Pressure as a control on the mean nearest-neighbour distance of MgGeN2 (R3m)

Calculations with PBEsol+D3(BJ) in SIESTA are used to determine the pressure at which MgGeN2 (R3m) has a mean nearest-neighbour distance of 1.8528 Å, to within 0.0020 Å. Calculations are available only at the following settings: 0, 5, 10 and 15 GPa.

Starting at 0 GPa, the result is 1.8823 Å. The current value is too high, and the physics offers a clear guide here: pressure usually brings the atoms closer together. Following this, the search turns to 5 GPa, where the value is 1.8658 Å.

The last two runs, joined by a straight line, point to roughly 8.9 GPa. At 10 GPa, the closest setting available, the value is 1.8519 Å. The value falls within the tolerance, and the search stops here, having used three runs.

The table below lists every run described above, in the order in which it was carried out.

\begin{tabular}{lr}
\hline
pressure (GPa) & mean nearest-neighbour distance (Å) \\
\hline
0 & 1.8823 \\
5 & 1.8658 \\
10 & 1.8519 \\
\hline
\end{tabular}